Finding the share of Se replaced by Te that brings Ga2SeS (single layer) to a chosen lattice parameter b

To find where the lattice parameter b of Ga2SeS (single layer) comes to 6.3375 Å, within 0.0100 Å, we vary the share of Se replaced by Te and calculate each setting with PET-OMAD-S in UPET 0.3.1. Only the settings 0, 25, 50, 75 and 100 % are available for calculation.

Starting at 100 %, we get 6.5779 Å. The search starts at an extreme setting, and the value there is too high. That leaves only one direction to go. Setting 50 % comes next and yields 6.4642 Å. The direction is right, the distance not yet. At 25 %, the value is 6.4006 Å. Drawing a straight line through the two latest points puts the target near 0 %. At 0 %, the nearest setting we can use, the value is 6.3397 Å. That is within the tolerance, so the search stops here.

The following table collects each calculation from the text, in the sequence in which it ran.

| share replaced (%) | b (Å) |
|---|---|
| 100 | 6.5779 |
| 50 | 6.4642 |
| 25 | 6.4006 |
| 0 | 6.3397 |